This search uses LDA in Quantum ESPRESSO 7.5 to find the biaxial strain in the (001) plane at which SrO (rock salt) reaches a volume per atom of 16.663 Å³ within 0.040 Å³. Keep in mind that the search is limited to the settings -1.6, -0.8, 0, +0.8 and +1.6 %, because runs can only be carried out at these.

A first run at 0 % returns 16.241 Å³.

The result so far is too low. Since stretching a crystal usually gives it more volume, the next setting should lie on the side that corrects this, so we ran +1.6 %, which gave 16.636 Å³.

The value is within the tolerance, which completes the search after two runs.